The aim is to find the share of Sr replaced by Ca at which Sr (fcc) reaches a volume per atom of 40.68 Å³, to within 0.60 Å³. We use PET-OMAD-S calculations, run in UPET. Calculations are only available at the following settings: 0, 33.3, 66.7, 83.3 and 100 %.

The first run, at 83.3 %, gives 42.21 Å³. The result is too high, and with just one run the direction is unclear. We therefore try 100 %, which gives 40.50 Å³. That falls within the tolerance, which finishes the search after two runs. If we interpolate between the runs, the value of exactly 40.68 Å³ lies at about 98.2 %.